Finding the biaxial strain in the (001) plane that gives GeSnSeS (Pm) the wanted band gap

At which biaxial strain in the (001) plane does the band gap of GeSnSeS (Pm) reach 0.3 eV, within 0.1 eV? We answer this with LDA calculations in VASP 6.6.1. A relaxation with r2SCAN+rVV10 provides the crystal structures for these calculations. Only -1.5, 0, +1.5 and +3 % are available as settings for the runs.

The first run, at 0 %, gives 0.6 eV. This is too high, and one run does not show which way to go, so we try -1.5 % next. It gives 0.3 eV. That is close enough to the target of 0.3 eV, and the search ends.